The question was at which biaxial strain in the (001) plane the density of Na3AgO (Pm-3m) reached 3.443 g/cm³, within 0.006 g/cm³. We answered it with PBEsol calculations in CP2K 2026.2. Runs were possible only at -2.4, -1.6, -0.8 and 0 %.

At 0 %, the first run gave 3.357 g/cm³. So far the result was too low. It is known that stretching a crystal usually lowers its density. That pointed to -1.6 % as the next setting. The run gave 3.440 g/cm³. The target was 3.443 g/cm³, and this result fell within the tolerance. The search ended.